Finding a wanted ionisation energy among films with (110) faces

The search covers 10 films with (110) faces for an ionisation energy of 3.790 eV, within 0.100 eV. Each candidate is run separately with PBEsol in the unnamed code. The mean nearest-neighbour distance of every candidate is known from earlier calculations and listed below.

| candidate | crystal structure | film | mean nearest-neighbour distance (Å) |
|---|---|---|---|
| HfSiO4(110) | I4_1/amd | 4.7 Å | 1.73 |
| MgO(110) | rock salt | 22.3 Å | 2.08 |
| Ba3ZnN2O(110) | P4/mmm | 14.4 Å | 2.25 |
| YScInN3(110) | I4mm | 7.0 Å | 2.23 |
| LiGe2N3(110) | Cmc2_1 | 14.3 Å | 1.85 |
| BaSe(110) | rock salt | 9.3 Å | 3.12 |
| NbBiO4(110) | Cmc2_1 | 11.3 Å | 1.98 |
| CdS(110) | zinc blende | 6.2 Å | 2.47 |
| ScPdSb(110) | half-Heusler | 8.9 Å | 2.64 |
| Ca2Ge3O8(110) | C2/m | 15.4 Å | 1.90 |

Among films with (110) faces, those whose mean nearest-neighbour distance is larger have mostly shown a lower ionisation energy in earlier results. The search uses this as a guide.

The first candidate, MgO(110), gives 4.677 eV. To come down, the next choice is YScInN3(110), whose mean nearest-neighbour distance of 2.23 Å is larger. It gives 3.749 eV. That matches the target of 3.790 eV, so this is the crystal sought, found after two runs.